# Finding a match in volume per atom among crystals of space group R3m that contain bromine

The question is which of 10 crystals of space group R3m that contain bromine has a volume per atom of 24.2 Å³, within 0.7 Å³. I calculated the volume per atom with PBEsol in VASP, one candidate at a time. For each candidate, the mean atomic mass is already available:

```
candidate,mean atomic mass (u)
NaBrO3,30.2
KBrO3,33.4
Rb2Li2AsBr,56.6
CsBrO3,52.2
AuSbAsBr,118.4
RbBrO3,42.7
CoAgBr2,81.7
AgHgBr2,117.1
AlCuBrN,46.1
LiBrO3,27.0
```

Earlier results for crystals of space group R3m that contain bromine show that a higher mean atomic mass mostly goes with a larger volume per atom, so that's a useful guide for picking the next candidate. I started with NaBrO3, which gives 15.5 Å³. Since the result is below the target, I picked a crystal with a higher mean atomic mass, CoAgBr2 with 81.7 u, and got 23.9 Å³. It's within the tolerance, so this is the one. Total: two runs.